# Tuning the pressure of Mg2Sn (Fm-3m) by uniaxial strain along z

At what uniaxial strain along z does Mg2Sn (Fm-3m) have a pressure of 0.7 GPa, within 0.1 GPa? Calculations with PBEsol in the unnamed plane-wave code answer this. Of all possible settings, only -3, -2.5, -2, -1.5, -1, -0.5, +0.5, +1, +1.5, +2, +2.5 and +3 % are covered by calculations.

At +1.5 %, the starting point, the result is -0.6 GPa. Given that stretching a crystal lowers the pressure in it, and that the present result is too low, the search continues with -0.5 %. The value there is 0.2 GPa. The last step went the right way but not far enough, so the next run goes further, to -1 %. It gives 0.4 GPa. A further step in the same direction, to -2 %, returns 0.9 GPa. On a straight line through the previous two results the target falls at about -1.60 %. Running at -1.5 %, the nearest setting, gives 0.7 GPa. With 0.7 GPa at -1.5 %, the 0.7 GPa target is reached after five runs.

Listed in order of execution, the runs are as follows.

```
strain (%)  pressure (GPa)
1.5                   -0.6
-0.5                   0.2
-1                     0.4
-2                     0.9
-1.5                   0.7
```